I looked for a crystal among 9 gallium-doped crystals with a maximum gap near the Fermi level of 1.3 eV within 0.1 eV, calculating one candidate at a time with PBEsol in VASP 6.6.1. The change in volume per atom for each candidate, from earlier calculations:

```
candidate   crystal structure                                                               defect  change in volume (%)
Zn3CdSeS3                 R3m                                           Ga-doped, cell of 32 atoms                -0.048
CsCSN                    Pnma                                           Ga-doped, cell of 32 atoms                 2.219
CO2                    P3_121                                           Ga-doped, cell of 27 atoms                10.429
Mg3CdTe3Se               Pmm2                                           Ga-doped, cell of 32 atoms                 0.253
Ti2ZnCdO6                  R3                                           Ga-doped, cell of 40 atoms                -0.289
C                     diamond  Ga-doped, +0.5% biaxial strain in the (111) plane, cell of 32 atoms                 2.291
MgCdSn2O6                  R3                                           Ga-doped, cell of 40 atoms                -1.398
ZrSiO4                  F-43m                                           Ga-doped, cell of 24 atoms                 4.114
Si2N2O                 Cmc2_1                                           Ga-doped, cell of 30 atoms                 2.481
```

The choice of candidates rests on earlier results for gallium-doped crystals: those with a larger change in volume per atom mostly have a larger maximum gap near the Fermi level.

For Ga-doped CO2, the first candidate, the result is 5.9 eV. The result is above the target, so I took Ga-doped Mg3CdTe3Se, with a smaller change in volume per atom of 0.253 %. It gives 1.2 eV. This is the crystal in question. The search is finished after two runs.